Sought: the uniaxial strain along x that gives Lu (hcp) a shortest interatomic distance of 3.333 Å, within 0.001 Å. All runs were made with PBEsol in the unnamed plane-wave code. No settings other than -3, -2, -1, -0.5, 0, +1.5, +2.5 and +3 % were considered in the calculations.

The first run, at 0 %, gives 3.339 Å. The next run used -2 %, which gave 3.327 Å. This setting was chosen on the side indicated by physics, since stretching a crystal usually moves its atoms apart and the preceding value was too high. By a linear estimate from the last two runs, the target lies at about -1.00 %. The run is made at the nearest available setting, -1 %, and gives 3.333 Å. This value lies within the tolerance, so the search was concluded after three runs.